Our aim is to find the strain along [001] under uniaxial stress at which Co2Ni2Si3Ge (Pm) has a uniaxial stress of -2.70 GPa, within 0.30 GPa. To this end we carry out a series of MACE-MPA-0 calculations in MACE. The only settings at which we can run the calculation are -2, -1, +1 and +2 %.

Our first run is made at -1 % and returns -1.35 GPa.

So far the result is too high. Physics tells us that more stretching needs more tensile stress, and following that hint we move to -2 %, where the value comes out at -2.56 GPa.

That falls within the tolerance, so no further runs are needed, and the search is complete after two runs.